Using GPAW 26.7.0 with PBE, we vary the strain along [001] under uniaxial stress for ZnGeO3 (C2/c) until its band gap comes to 2.228 eV, within 0.006 eV. Only the settings 0, +1.2, +2.4 and +3.6 % can be computed, and the search is restricted to them.

The first run, at 0 %, gives 2.111 eV.

Run one was made at the edge of the available settings. Its value was too low, which leaves settings on one side only. Setting +1.2 % comes next and gives 2.118 eV.

The value moved toward the target without reaching it. At +3.6 %, further on, the result is 2.231 eV.

This is within the tolerance, so the search stops here.